I looked for the strain along [110] under uniaxial stress at which SrLiGaP2 (I-4m2) has a band gap of 0.686 eV, allowing 0.007 eV either way, using PBEsol in VASP. Only the settings -2, -1, 0, +1 and +2 % can be run, and no values in between.

The first run, at 0 %, gave 0.658 eV.

The result is too low, but a single run cannot indicate the direction. A second run at -1 % gave 0.687 eV.

With this result the target is met within the tolerance, after two runs.

An interpolation between the runs puts the setting for exactly 0.686 eV at about -0.97 %.